Which pressure gives MgGeO2 (P4mm) a lattice parameter c of 10.4441 Å, within 0.0600 Å? This is determined with rev-vdW-DF2 in VASP. The available settings are limited to 0, 1.5, 3 and 6 GPa.

The search starts at 0 GPa, with a result of 11.7374 Å.

So far the result is too high, and because pressure usually shortens the lattice parameters, the search moves to 1.5 GPa: 11.2233 Å.

By a straight line through the last two runs, the target lies near 3.8 GPa. At 3 GPa, the nearest available setting, the result is 10.9000 Å.

A straight line through the last two runs reaches the target at about 5.1 GPa. The nearest available setting, 6 GPa, gives 10.4572 Å.

This meets the target within the tolerance. The search ends after four runs.